Among 14 crystals that contain bismuth, the one sought has a volume per atom of 25.024 Å³, allowing 0.500 Å³. Its volume per atom is obtained candidate by candidate with PBE+D3(BJ) in VASP.

Known values of mean atomic mass for all candidates are listed below.

<table>
<tr><th>candidate</th><th>mean atomic mass (u)</th></tr>
<tr><td>BiCl4 (Cmmm)</td><td>70</td></tr>
<tr><td>Bi2PSe3 (P3m1)</td><td>114</td></tr>
<tr><td>BiP2 (P2_1/m)</td><td>90</td></tr>
<tr><td>Bi2S2BrCl (Pmn2_1)</td><td>100</td></tr>
<tr><td>NbBiSe4 (P2/m)</td><td>103</td></tr>
<tr><td>Bi4Se5S (C2/m)</td><td>126</td></tr>
<tr><td>VBiBr2N2 (Amm2)</td><td>75</td></tr>
<tr><td>TaBiF8 (Cmmm)</td><td>54</td></tr>
<tr><td>LaCuBi2Se5 (P3m1)</td><td>113</td></tr>
<tr><td>GeSnBi4Se8 (Cm)</td><td>119</td></tr>
<tr><td>Bi5AsTe5Se4 (P3m1)</td><td>138</td></tr>
<tr><td>Mg10AlBi (C2)</td><td>40</td></tr>
<tr><td>Bi4Te3Se3 (C2/m)</td><td>146</td></tr>
<tr><td>BiP (R3m)</td><td>120</td></tr>
</table>

Within crystals that contain bismuth, earlier results link a higher mean atomic mass to a larger volume per atom in most cases, which guides the choice of candidates.

1. The search opens with GeSnBi4Se8, whose volume per atom comes out as 27.346 Å³.
2. Too high a value calls for a lower mean atomic mass. The candidate NbBiSe4, with 103 u, is calculated next and gives 24.817 Å³.

With this result, the crystal sought has been found, and the search stops after two runs.